## Maximum zone-centre phonon frequency without LO shift screening across crystals of space group R-3m

Sought: a crystal, out of 10 crystals of space group R-3m, whose maximum zone-centre phonon frequency without LO shift is within 50 cm⁻¹ of 332 cm⁻¹. Method: WC. Program: SIESTA. One candidate per run. Table: mean nearest-neighbour distance of the candidates, from earlier calculations.

| candidate | mean nearest-neighbour distance (Å) |
|---|---|
| K4CdBi2 | 3.24 |
| BaPbH6 | 2.05 |
| Al2NiAg | 2.56 |
| BaPbCl6 | 2.69 |
| YTlS2 | 2.84 |
| BaGeF6 | 1.95 |
| GeSnS2 | 2.76 |
| CaCN2 | 1.55 |
| AgBiS2 | 2.75 |
| LiAlO2 | 1.97 |

Among crystals of space group R-3m, a larger mean nearest-neighbour distance mostly goes with a lower maximum zone-centre phonon frequency without LO shift, according to earlier results. The choice of the next candidate follows this trend.

Run 1: GeSnS2, maximum zone-centre phonon frequency without LO shift 232 cm⁻¹. The result is too low. AgBiS2, with a smaller mean nearest-neighbour distance of 2.75 Å, follows and gives 256 cm⁻¹. Below target, so the next choice is BaPbCl6, with a smaller mean nearest-neighbour distance of 2.69 Å. It yields 264 cm⁻¹. This is too low, so a crystal with a smaller mean nearest-neighbour distance is next: Al2NiAg, with a mean nearest-neighbour distance of 2.56 Å. It gives 328 cm⁻¹. This is within the tolerance of the target, so this crystal is the one sought.